**Finding the biaxial strain in the (0001) plane that gives Ge2SiN4 (R3m) a chosen strain normal to the plane**

Task: find the biaxial strain in the (0001) plane that brings the strain normal to the plane of Ge2SiN4 (R3m) to 0.17 %. The result may deviate by 0.03 %. We compute with PET-OMat-S in UPET 0.3.1. We can run the calculation at -1.5, -0.75, +0.75 and +1.5 %, and at no other setting.

At +0.75 %, the first run yields -0.12 %.

The value so far is too low. We know that a crystal that is stretched in a plane usually gets thinner across it. The next setting is therefore -0.75 %. It gives 0.17 %.

This matches the target of 0.17 % within the tolerance. The search ends after two runs.